The biaxial strain in the (001) plane is sought at which ScZn2CuSe4 (I-42m) has a volume per atom of 23.81 Å³ (tolerance 0.03 Å³). Runs are done with PBE in GPAW. The search is confined to -3, -2, -1 and 0 %, since runs are possible at these settings only.

Run 1 at -1 %: 24.01 Å³.

The result so far is too high, and stretching a crystal usually gives it more volume. On that basis the search continues with -2 %, which returns 23.82 Å³. This agrees with the target within tolerance, which ends the search.